The question is at which biaxial strain in the (0001) plane the density of La (hcp) reaches 6.137 g/cm³, within 0.010 g/cm³. I approached it with r2SCAN calculations in VASP. Calculations can only be run at the following settings: -0.8, 0, +0.8 and +1.6 %.

At 0 %, the calculation gives 6.072 g/cm³.

At this point the result is too low. It is known that stretching a crystal usually lowers its density, so the search moves to -0.8 %. This gives 6.140 g/cm³.

With the result inside the tolerance, the search stops at this point.

An interpolation between the runs places 6.137 g/cm³ itself near -0.765 %.